# Matching a wanted effective hole mass within crystals that contain niobium

The goal is a crystal with an effective hole mass of 1.31 mₑ. A deviation of up to 0.06 mₑ is accepted. There are 14 crystals that contain niobium to choose from. We calculate them one by one with PBE in CP2K 2026.2. All structures were first relaxed with r2SCAN. The calculations here used those structures. Earlier calculations provide the band gap for each candidate, as listed in the table.

| candidate | structure | band gap (eV) |
|---|---|---|
| TaNb5O15 | P1 | 2.632 |
| Lu2TaNbO8 | Immm | 2.291 |
| La3Y3Nb2O14 | Pm | 2.969 |
| K6NbSbSe8 | R3 | 1.494 |
| TaNbO5 | P1 | 2.678 |
| TaNbS5 | P1 | 0.358 |
| Nb2Pb4O9 | P-3m1 | 2.296 |
| TaNb2AsO10 | Amm2 | 2.981 |
| NbSi2BiO8 | I-4m2 | 0.969 |
| ScNbO4 | P-4m2 | 1.825 |
| Ba4NbInO8 | C2/m | 2.590 |
| Ba2NbBiO6 | Amm2 | 0.667 |
| TaNbAl2O8 | Pnc2 | 2.953 |
| Lu2TaNbO8 | P2 | 3.532 |

Among crystals that contain niobium, earlier results link a larger band gap to a larger effective hole mass in most cases. This guides the search.

Ba4NbInO8 is calculated first. It gives 1.75 mₑ.

The value exceeds the target. A smaller band gap is called for. ScNbO4 has 1.825 eV and gives 1.29 mₑ.

The crystal matches the target within the tolerance. The search ends.